This section finds the share of Y replaced by Sc that gives YS (rock salt) a volume per atom of 18.787 Å³, within 0.200 Å³. All runs used PBEsol as implemented in VASP. Only 0, 25, 50, 75 and 100 % are available as settings for the runs.

Starting at 0 %, we obtain 20.322 Å³.

Since the first run used an extreme setting and came out too high, the search could only continue in one direction. 50 % was next and gave 18.892 Å³.

The search stops here, since the result matches 18.787 Å³ within the tolerance.